At what thickness of a film with (100) faces does the mean nearest-neighbour distance of GaB2N3 (Imm2) reach 1.5610 Å, within 0.0020 Å? Calculations with PET-OMat-S in UPET answer this. Runs are possible only at 4.1, 5.4, 6.8 and 8.2 Å.

The first run, at 6.8 Å, gives 1.5892 Å. The result lies above the target. Which way to move is not yet clear, so a second run follows at 8.2 Å. It gives 1.5931 Å. The result moved away from the target, so we reverse and try 4.1 Å. This gives 1.5597 Å. This meets the target, 1.5610 Å, within the tolerance. The search took three runs.